**Finding a crystal with a chosen elastic constant C12 among crystals of space group R3m**

One at a time, candidates from 14 crystals of space group R3m are calculated with MACE-MPA-0 in MACE, until one shows an elastic constant C12 of 53.66 GPa within 5.00 GPa.

Earlier calculations provide the mean nearest-neighbour distance for all candidates, shown in the table.

```
candidate    mean nearest-neighbour distance (Å)
GdAgS2                                    2.5806
TaWCN                                     2.1449
Nb3Co7Mo3                                 2.4837
AlGa2InSb4                                2.7022
Ga8As4P3N                                 2.2938
Al3In2Sb4As                               2.6821
ZnIrAs2                                   2.3983
Zn4SnO5                                   2.0331
Ga2Cd3O6                                  2.0950
FeCoNi2                                   2.4227
SrCaRh3O8                                 2.0743
Mg2Zn2SnO5                                2.0284
AlGa3Sb3As                                2.6056
AlInO3                                    1.9536
```

In earlier results for crystals of space group R3m, mean nearest-neighbour distance and elastic constant C12 have mostly moved in opposite directions, a larger mean nearest-neighbour distance going with a lower elastic constant C12. This helps decide which candidate to try.

The calculation for Nb3Co7Mo3, the first candidate, gives 156.51 GPa. The result is above the target. The next candidate, Al3In2Sb4As, has a larger mean nearest-neighbour distance of 2.6821 Å and gives 32.45 GPa. By a linear estimate from the last two results, the target lies near a mean nearest-neighbour distance of 2.6482 Å. The closest remaining candidate is AlGa3Sb3As (2.6056 Å), which gives 33.30 GPa. That is too low, so a crystal with a smaller mean nearest-neighbour distance comes next: GdAgS2, whose mean nearest-neighbour distance is 2.5806 Å. It gives 43.54 GPa. The search ended without a match. Judging by the results so far and the rule that guided the search, the wanted crystal should have a mean nearest-neighbour distance between 2.4837 Å and 2.5806 Å, but none of the untried candidates falls in that range. The closest result was that of GdAgS2, at 43.54 GPa.